Selection of a crystal with a target ionisation energy from sheets that contain zinc

To find which of 10 sheets that contain zinc has an ionisation energy of 6.21 eV within 0.08 eV, calculations with r2SCAN+D3(BJ) in GPAW 26.7.0 were carried out candidate by candidate.

Values of the band gap, obtained in earlier calculations, are available for all candidates and are listed below.

| candidate | form | band gap (eV) |
|---|---|---|
| ZnPS3 | 2 layers | 2.63 |
| Zn3CdCl8 | 2 layers | 4.90 |
| ZnCdBr2Cl2 | 2 layers | 4.00 |
| ZnCl2 | single layer | 5.35 |
| ZnCdH4O4 | single layer | 2.87 |
| ZnI2 | 3 layers | 3.06 |
| MgZnI4 | single layer | 2.54 |
| ZnGeCl6 | single layer | 3.06 |
| CaZnCl4 | single layer | 4.91 |
| TiZnAs2S8 | 2 layers | 0.61 |

Among sheets that contain zinc, a larger band gap has been found in earlier results to go mostly with a higher ionisation energy, and the choice of candidates was guided accordingly. The search was begun with ZnCl2, for which 8.15 eV was obtained. Too high a result led to the choice of a crystal with a smaller band gap, namely ZnI2 (3.06 eV), which yielded 6.26 eV. The search was accordingly concluded, this crystal being the one that was looked for.